# Ta2C (CdI2 type): setting the basal-plane phonon-limited resistivity at 300 K by adjusting the strain along [0001] under uniaxial stress

You wanted to know what strain along [0001] under uniaxial stress brings the basal-plane phonon-limited resistivity at 300 K of Ta2C (CdI2 type) to 15.34 μΩ cm, give or take 0.08 μΩ cm. I ran r2SCAN calculations in the unnamed code to find out. The calculations can only be run at 0, +1, +2 and +3 %.

Starting at +1 %, I obtained 16.11 μΩ cm. That is above the target. To see which way the value moves, a second run was needed, and at 0 % it gave 15.40 μΩ cm. This meets the target of 15.34 μΩ cm. The answer is therefore 0 %, with 15.40 μΩ cm, found in two runs.